Target: a mean nearest-neighbour distance of 2.4807 Å for Ta4MnS8 (P6_3/mmc), tolerance 0.0010 Å. Variable: biaxial strain in the (0001) plane. Calculations: PBE in VASP. Runs are available only at the following settings: -1.2, 0, +1.2 and +2.4 %.

Starting at -1.2 %, the calculation gives 2.4717 Å. The current value is too low. Since stretching a crystal usually moves its atoms apart, the next run uses 0 %. It gives 2.4805 Å. This satisfies the tolerance, so no further runs are needed. Total: two runs.